This search looked for a crystal among 9 crystals that contain lead whose band gap was 0.594 eV to within 0.080 eV. Each candidate was calculated separately with revPBE in SIESTA 5.4.2.

Values of volume per atom for each candidate, taken from earlier calculations, were as follows.

| candidate | structure | volume per atom (Å³) |
|---|---|---|
| ZrTi2Pb3O9 | Cmmm | 13.5 |
| Zn2PbAs | Pm | 22.6 |
| SiPb | rock salt | 26.1 |
| Pb2SeS | Pmm2 | 30.1 |
| SnPbO3 | cubic perovskite | 14.7 |
| LaInPb | I4_1md | 33.8 |
| HfSnPb2O6 | Fm-3m | 14.6 |
| Zn2PbBi | Pm | 25.1 |
| PdPbF4 | I4/mcm | 17.0 |

Candidates were picked using a trend seen in earlier results for crystals that contain lead, where those with a larger volume per atom mostly showed a smaller band gap.

SiPb was calculated first and gave 0.000 eV. Since the last result fell short of the target, Zn2PbAs was tried next, as its volume per atom of 22.6 Å³ was smaller. It gave 0.000 eV. Being too low, the value called for a crystal with a smaller volume per atom. PdPbF4, at 17.0 Å³, was chosen and gave 0.765 eV. The search ended without a match. Based on the results so far and the rule that guided the search, the wanted crystal was expected to have a volume per atom between 17.0 Å³ and 22.6 Å³, but none of the untried candidates fell in that range. The closest result was that of PdPbF4, at 0.765 eV.